**Volume per atom of Ti2SiGe (C2/m) as a function of biaxial strain in the (001) plane**

This section determines the biaxial strain in the (001) plane at which the volume per atom of Ti2SiGe (C2/m) reaches 15.619 Å³, within 0.030 Å³, using PBE calculations in VASP. Runs can be carried out at -1.2, 0, +1.2 and +2.4 %, and at no other setting.

A first calculation at +2.4 % yields 15.821 Å³. Physical reasoning fixes the next step. The present value is too high, and stretching a crystal usually gives it more volume, so the search continues with +1.2 %, giving 15.639 Å³. With the result inside the tolerance, the search is complete after two runs.